Which of 14 crystals that contain zirconium has a bulk modulus of 285.19 GPa, within 7.00 GPa? The bulk modulus is calculated for one candidate at a time with PET-OMAD-S in UPET 0.3.1. The table lists the volume per atom of each candidate as obtained in earlier calculations.

```
candidate	structure	volume per atom (Å³)
Zr8Te3SeN8	Imm2	16.00
Zr2HfIn3C6	Pm	13.10
ZrHfN	Pmn2_1	15.28
ZrCdAg2	Heusler	18.42
ZrTi3N4	Pm-3m	10.02
ZrSn3C4	P-43m	16.13
ZrTa3C4	C2/m	11.30
ZrNbCN	P4mm	11.50
ZrSi3Ge3C	P3m1	19.64
ZrWSi2	Pmmm	15.77
Zr3Hf2C2N3	Immm	11.98
ZrZnCu2Se4	I-4	22.48
ZrTaV2N4	R-3m	9.78
ZrTiSi2	P2_1/m	15.98
```

Candidates are selected according to a trend among crystals that contain zirconium: earlier results show that a larger volume per atom mostly goes with a lower bulk modulus. ZrTi3N4 is taken first and gives 251.54 GPa. Since the value is too low, ZrTaV2N4 follows, with its smaller volume per atom of 9.78 Å³. The result is 280.16 GPa. It is thus the crystal sought, found after two runs.